One candidate at a time, MACE-MPA-0 calculations in MACE give the formation energy of 9 crystals of space group Pmm2, until one reaches -0.7967 eV/atom within 0.0600 eV/atom.

Earlier calculations provide the mean nearest-neighbour distances below for the candidates.

```
candidate	mean nearest-neighbour distance (Å)
HfTiNb2N4	2.1880
TiVSi2	2.5468
TaInSeS	2.6395
TaNb3C2N2	2.2218
Al3Sb3AsP5	2.4535
BaSn2PbO6	2.2038
In3Cu3Sn2	2.7203
Co3Ag3Sn2	2.6520
Hf3TiSe8	2.5783
```

For crystals of space group Pmm2, earlier results show mean nearest-neighbour distances and formation energies rising together in most cases, and the choice of candidates follows this.

The search begins with HfTiNb2N4, at -1.4108 eV/atom. The result is too low. Next is Al3Sb3AsP5, whose mean nearest-neighbour distance is larger (2.4535 Å), giving -0.0829 eV/atom. Since the value exceeds the target, TaNb3C2N2 follows, with a smaller mean nearest-neighbour distance (2.2218 Å) and a result of -0.7804 eV/atom. This lies within tolerance, so this crystal is the one sought.